At which pressure does the density of GaCuO2 (R3m) come to 5.77 g/cm³, within 0.01 g/cm³? Calculations with PBE in VASP answer this. Results are available for 0, 1.5, 3 and 6 GPa, and nowhere in between.

A first calculation at 3 GPa yields 5.63 g/cm³.

The value so far is too low. Since pressure raises the density, the next run uses 6 GPa, which gives 5.77 g/cm³.

With the target of 5.77 g/cm³ met within the tolerance, the search ends.